The task is to find, among 9 films with (010) faces, one with an ionisation energy of 8.62 eV, within 0.10 eV. Candidates are calculated one after another with HSEsol in VASP. Before these calculations, all structures were relaxed with a different method, r2SCAN.

The band gap of each candidate is known from earlier calculations and is listed in the table below.

| candidate | crystal structure | film | band gap (eV) |
|---|---|---|---|
| Pb5Se2S3(010) | Immm | 12.2 Å | 1.7 |
| Cd2Hg3Te3Se2(010) | Cm | 6.9 Å | 1.7 |
| GaIn2AsP2(010) | Cc | 18.5 Å | 1.6 |
| B3SbAs2(010) | Imm2 | 20.9 Å | 0.6 |
| ZrTiO4(010) | P2_1/m | 5.8 Å | 5.7 |
| ZnHg2Te3(010) | Imm2 | 6.9 Å | 1.7 |
| HfSnO4(010) | Pnc2 | 9.8 Å | 3.9 |
| Zn5TeSeS3(010) | Imm2 | 3.9 Å | 2.8 |
| Cd2Pb3Se5(010) | C2/m | 12.0 Å | 1.6 |

For films with (010) faces, earlier results suggest that the ionisation energy is mostly higher where the band gap is larger. We use this as a guide.

Cd2Pb3Se5(010) is the first candidate. Its result is 5.17 eV. The result is too low. Going to a larger band gap leads us to ZrTiO4(010) (band gap 5.7 eV), with a result of 8.63 eV. This crystal therefore meets the target of 8.62 eV, and the search is complete.